Finding a crystal with a chosen volume per atom among crystals that contain copper

Which of 12 crystals that contain copper has a volume per atom of 11.940 Å³, within 0.400 Å³? The volume per atom is calculated with SevenNet-l3i5 in SevenNet, one candidate at a time.

The mean atomic mass is already known for every candidate, as listed below.

```
candidate	mean atomic mass (u)
NiCu2 (fluorite)	61.93
Al2CoCu (Pmn2_1)	44.11
NiCu4Ag (Pm)	70.12
Cu2HgSnS4 (I-42m)	71.83
CdCuW2O8 (P2)	55.97
YGaCu2S4 (I-4)	51.75
MnZn2Cu (P4/mmm)	62.31
Cu2Pt (P-3m1)	107.39
BaCuRuAs2 (I-4m2)	90.36
Al4Co2NiCuRu4 (C2/m)	62.69
AlCuSb4O12 (P2/m)	42.75
AlCu6Si (Pmm2)	54.54
```

Earlier calculations on crystals that contain copper show that the volume per atom mostly increases with the mean atomic mass. This rule, which we apply only to crystals that contain copper, guides the choice. The first candidate is Al4Co2NiCuRu4, and its volume per atom comes out as 12.721 Å³. We are above the target, so we move to NiCu2, with a lower mean atomic mass of 61.93 u. Its result is 13.746 Å³. Here the guide fails, since NiCu2 moved away from the target. The mean atomic mass is only part of the story, so we keep searching. Since the value is too high, we look for a lower mean atomic mass. AlCu6Si, at 54.54 u, gives 12.218 Å³. That matches the target of 11.940 Å³, and the search is complete.